This section looks for the thickness of a film with (11-20) faces at which the mean nearest-neighbour distance of TaN (WC type) is 2.167 Å, within 0.003 Å. All runs use PET-OMat-S in UPET. The accessible settings are limited to 5.8, 7.3, 8.8 and 10.2 Å, and no intermediate values can be run.

The search starts at 7.3 Å, which gives 2.143 Å. This is too low, and one run does not show which way to go, so a second run is made at 5.8 Å. It gives 2.113 Å.

A run on the other side, at 10.2 Å, follows because the last step led away from the target. It gives 2.167 Å. Here the result falls within the tolerance, which concludes the search.